Target: a Fermi velocity of 4.908 ×10⁵ m/s, within 0.200 ×10⁵ m/s. Candidates: 14 crystals that contain gallium. Each is calculated with LDA in GPAW, one at a time. Structures were taken from an earlier relaxation with PBE. Known values of the mean atomic mass for all candidates:

```
candidate         mean atomic mass (u)
LiGaTeO (P3m1)                    55.1
LiGaTeS (P3m1)                    59.1
Ga2CoAg (Amm2)                    76.6
Ga2FeAg (Amm2)                    75.8
Zn2GaNi (P4/mmm)                  64.8
AlGaCo2 (P4/mmm)                  53.6
GaTlBi2 (P4/mmm)                 173.0
GaCuO2 (P3m1)                     41.3
AlGaAsN (P3m1)                    46.4
Ga2NiAg (Amm2)                    76.5
GaCuSe2 (P3m1)                    72.8
GaNiCuPd (F-43m)                  74.6
GaAlSb2 (Cm)                      85.1
TiZnGa2 (P4/mmm)                  63.2
```

Earlier results for crystals that contain gallium show that those with a higher mean atomic mass mostly have a higher Fermi velocity. This guides the choice.

AlGaCo2 is calculated first. The Fermi velocity is 2.530 ×10⁵ m/s.

Too low. Next is GaAlSb2, whose mean atomic mass is higher at 85.1 u. The result is 8.858 ×10⁵ m/s.

The linear estimate for the mean atomic mass is about 65.4 u. Zn2GaNi comes closest among the remaining candidates, at 64.8 u. Result: 7.933 ×10⁵ m/s.

The result exceeds the target. We move to LiGaTeS, with a lower mean atomic mass of 59.1 u, and get 4.919 ×10⁵ m/s.

This meets the target of 4.908 ×10⁵ m/s. The search ends here.